To find the pressure at which KYSn2O6 (Amm2) has an effective hole mass of 1.55 mₑ (within 0.01 mₑ), I ran a series of PBEsol calculations with GPAW. Runs are only possible at 0, 2.5, 5 and 7.5 GPa, so the answer has to come from one of those settings.

Starting at 0 GPa, the calculation yields 1.60 mₑ. The first run used the setting at the very end of the range, and its result was too high, so the search continued with the settings on the only side left, beginning with 2.5 GPa. It gave 1.58 mₑ. Continuing in the same direction to 5 GPa, since the previous step did not go far enough, gives 1.56 mₑ. That falls within the tolerance, so no further runs are needed.